Which of 8 crystals of space group P-62m has a maximum zone-centre phonon frequency without LO shift of 422 cm⁻¹, within 10 cm⁻¹? Calculations with SevenNet-0 in SevenNet are run for one candidate at a time. The mean nearest-neighbour distance of every candidate is known from earlier calculations. The following table collects these values.

```
candidate    mean nearest-neighbour distance (Å)
Zr3Co3Si2Ge                                 2.54
LiHf5                                       2.98
Ca2AsH3O6                                   1.47
K5NaS3                                      2.99
Ni6Si2Ge                                    2.36
Ta2VN3                                      2.01
Zr10Al3As3                                  2.79
V10Si3Sn3                                   2.47
```

Among crystals of space group P-62m, a larger mean nearest-neighbour distance mostly goes with a smaller value of the maximum zone-centre phonon frequency without LO shift, according to earlier results. The search uses this relation.

Zr10Al3As3 is calculated first. The result is 298 cm⁻¹. This result is too low. A crystal with a smaller mean nearest-neighbour distance is taken next. This is Zr3Co3Si2Ge, with a mean nearest-neighbour distance of 2.54 Å, and it gives 322 cm⁻¹. Fitting a straight line through the last two results points to a mean nearest-neighbour distance of about 1.50 Å. Ca2AsH3O6 is the closest candidate left, at 1.47 Å, and gives 3759 cm⁻¹. A linear estimate from the last two results places the target near a mean nearest-neighbour distance of 2.51 Å. The closest remaining candidate is V10Si3Sn3, at 2.47 Å. Its result is 423 cm⁻¹. This crystal is therefore the one sought, and the search ends.